The task is to find, among 11 crystals that contain lanthanum, a crystal whose transverse speed of sound lies within 0.1 km/s of 1.5 km/s. Candidates are calculated one after the other with SevenNet-l3i5 in SevenNet.

For each candidate, the mean nearest-neighbour distance is already known from earlier calculations and is given below.

| candidate | mean nearest-neighbour distance (Å) |
|---|---|
| BaLaRu2O6 (Fm-3m) | 2.182 |
| La3SnO (Pm-3m) | 2.744 |
| LaYAl2O6 (P-3m1) | 1.960 |
| La2YAg3O6 (C2/m) | 2.151 |
| ThLaPt4Si4 (Cmmm) | 2.615 |
| LaLuMgGe2 (Cmmm) | 2.813 |
| La9Pd5Pt (P1) | 2.999 |
| La3ScO6 (R3) | 2.231 |
| La4Se3SO4 (Cm) | 2.384 |
| LaLu2YO6 (Pm) | 2.242 |
| LaScBe2O5 (Cc) | 1.745 |

Since earlier results for crystals that contain lanthanum show that those with a larger mean nearest-neighbour distance mostly have a lower transverse speed of sound, the mean nearest-neighbour distance of each candidate offered a guide to where its transverse speed of sound would lie.

Starting with La9Pd5Pt, the calculation gives 0.7 km/s. With the value too low, a candidate with a smaller mean nearest-neighbour distance follows. ThLaPt4Si4, whose mean nearest-neighbour distance is 2.615 Å, gives 1.8 km/s. The last two results, joined by a straight line, point to a mean nearest-neighbour distance of about 2.720 Å. Running La3SnO (2.744 Å), the nearest remaining, gives 1.5 km/s. The crystal therefore meets the condition, and no further candidates need to be checked.